### Finding the share of O replaced by P that gives WO2 (sheet) a target maximum gap near the Fermi level

Goal of this workflow: a maximum gap near the Fermi level of 1.117 eV (within 0.020 eV) for WO2 (sheet), reached by adjusting the share of O replaced by P. Each run is a PBEsol calculation in VASP. Calculations are possible at 0, 4.17, 7.14 and 12.5 %, and at no other settings.

Our first setting is 4.17 %, which gives 1.256 eV. We are above the target, but one run does not give us a slope. At 7.14 %, the next run gives 1.201 eV.

The last two results, joined by a straight line, point to about 11.7 %. Running at the nearest available setting, 12.5 %, gives 1.120 eV. Since the value is within the tolerance, the workflow stops at this point.